**InSb (zinc blende): control of the volume per atom by variation of the uniaxial strain along x**

The uniaxial strain along x at which the volume per atom of InSb (zinc blende) reaches 34.9 Å³, within 0.1 Å³, is determined from calculations with r2SCAN in the unnamed plane-wave code. Only the settings -4.28, -3.61, -1.56 and 0 % could be sampled in the runs.

At 0 %, a value of 35.2 Å³ is obtained. Because stretching a crystal usually gives it more volume, and the current value is too high, the search was moved to -1.56 %. There, 34.7 Å³ was obtained. Between the neighbouring settings -1.56 % and 0 %, the calculated values enclose the target of 34.9 Å³, yet neither is close enough to it. Of the two, -1.56 % is closer, giving 34.7 Å³. The target is estimated by linear interpolation to be reached near -0.94 %.